Search over the strain along [100] under uniaxial stress for In4Sb2AsP (Pm), target volume per atom 30.33 Å³, tolerance 0.02 Å³. Method PET-OMAD-S, program UPET. Only the following settings are open for runs: -2, -1, 0, +1 and +2 %.

Starting at +1 %, the result is 30.48 Å³.

Current value: too high. Since stretching a crystal usually gives it more volume, the next setting is -1 %. Result: 30.33 Å³.

That meets the target 30.33 Å³ within tolerance. Search stopped after two runs.